Finding the share of O replaced by S that gives ZnO (zinc blende) a chosen volume per atom

The aim is to find the share of O replaced by S at which the volume per atom of ZnO (zinc blende) reaches 17.759 Å³, within 0.400 Å³. Calculations with PBE in GPAW 26.7.0 answer this. Only the settings 0, 25, 50, 75 and 100 % are accessible in the calculations.

Starting at 25 %, the calculation returns 14.009 Å³. The result lies below the target. To find the direction, a second run follows at 50 %, giving 15.869 Å³. A linear estimate puts the target at roughly 75 %. The nearest setting, 75 %, gives 17.948 Å³. With this result, the target of 17.759 Å³ is met within the tolerance. The search is complete.